Suppose we need GaAuSeS (Cm) with an in-plane stress of 1.333 GPa, within 0.100 GPa. Which biaxial strain in the (001) plane achieves this? Calculations with PBE+D3(BJ) in VASP will tell. Calculations are available only at the following settings: -1, -0.5, +0.5 and +1 %.

Starting at -0.5 %, the calculation yields -0.643 GPa. Physics tells us that more stretching needs more tensile stress. With the current value too low, the search moves to +1 %, which gives 1.303 GPa. That value lies close enough to the target of 1.333 GPa, and the search stops after two runs.